### Search over biaxial strain in the (0001) plane for the target strain normal to the plane of La2TiFeO6 (R-3)

The goal is the biaxial strain in the (0001) plane that brings the strain normal to the plane of La2TiFeO6 (R-3) to -0.79 %, with a tolerance of 0.20 %. The runs use SevenNet-l3i5 in SevenNet. The search is limited to the settings -2, -1, +1 and +2 %.

We start at -2 % and obtain 2.05 %.

Because a crystal that is stretched in a plane usually gets thinner across it, a result that is too high points to +1 % as the next setting. That run gives -0.91 %.

That is within the tolerance, which ends the search after two runs.